A search among crystals that contain silver for a prescribed band gap

We search 12 crystals that contain silver for one with a band gap of 0.34 eV within 0.08 eV, calculating band gap with LDA in CP2K 2026.2 for one candidate at a time. The calculations used structures relaxed at the HSE06 level. The mean atomic mass of each candidate is known beforehand and listed below.

| candidate | structure | mean atomic mass (u) |
|---|---|---|
| Ag2HgGeSe2S2 | Fmm2 | 89 |
| Al3AgP2Te2 | P-4m2 | 63 |
| ZnAg2GeSe2S2 | Fmm2 | 72 |
| AlAgS2 | P3m1 | 50 |
| CdAg2GeSe2S2 | Fmm2 | 78 |
| Al3AgAsPTe2 | I2_12_12_1 | 69 |
| Al6Ag2AsP3Te4 | Fmm2 | 66 |
| LaGa2Ag3O6 | C2/m | 58 |
| MgAg2GeSe2S2 | Fmm2 | 67 |
| LaAgO2 | R-3m | 70 |
| La2GaAg3O6 | C2/m | 64 |
| AlAgHg2S4 | I-42m | 83 |

Candidates are ordered using a trend found earlier for crystals that contain silver, in which a higher mean atomic mass mostly goes with a smaller band gap.

1. The search starts with AlAgS2: 1.54 eV.
2. The next candidate, La2GaAg3O6, has a higher mean atomic mass of 64 u, chosen because the last result was too high. Its result is 1.89 eV.
3. Contrary to the rule, the result for La2GaAg3O6 is further from the target. Mean atomic mass therefore does not fully control the result. Since the result is too high, the next candidate has a higher mean atomic mass. AlAgHg2S4, with 83 u, gives 0.34 eV.

This crystal is therefore identified as the one sought, and no further candidates are examined.